**Screening crystals that contain indium by Young's modulus**

Which of the 8 crystals that contain indium has a Young's modulus of 77.6 GPa, give or take 3.0 GPa? I checked one candidate at a time with PET-OMAD-S+D3(BJ) calculations in UPET 0.3.1.

For each candidate, the volume per atom is known from previous calculations:

| candidate | volume per atom (Å³) |
|---|---|
| ZnIn2Se4 (Ama2) | 25.170 |
| In5BiSb4 (R3m) | 33.982 |
| InP (wurtzite) | 24.684 |
| In5SbP4 (R3m) | 26.226 |
| Al3InAs2N2 (C2) | 16.241 |
| In6Sb2As3P (P31m) | 28.724 |
| Al2InSbAs2 (I-4m2) | 25.821 |
| AlGa3InN5 (Cm) | 10.241 |

To choose, I relied on what earlier results show for crystals that contain indium: where the volume per atom is larger, the Young's modulus is mostly lower.

AlGa3InN5 came first and gave 253.2 GPa.

Too high, so I picked In5SbP4, whose volume per atom of 26.226 Å³ is larger. Its result was 53.8 GPa.

The last two results, joined by a straight line, point to a volume per atom of about 24.318 Å³. Among those left, InP is closest with 24.684 Å³. Its result was 79.2 GPa.

This one fits, and the search ended after three runs.